## Finding the biaxial strain in the (100) plane that gives Hf2SiSnO8 (I-4m2) the wanted mean nearest-neighbour distance

The goal is a mean nearest-neighbour distance of 1.8341 Å for Hf2SiSnO8 (I-4m2), within 0.0020 Å. We change the biaxial strain in the (100) plane and calculate the mean nearest-neighbour distance with SevenNet-l3i5, using SevenNet. The available settings are -2, -1, 0, +1 and +2 %. No other values can be used.

Run 1 is at 0 %. We get 1.8564 Å.

So far the result is too high. We use a known fact here: stretching a crystal usually moves its atoms apart. This points to -2 %, which gives 1.8349 Å. This is within the tolerance, so the search ends.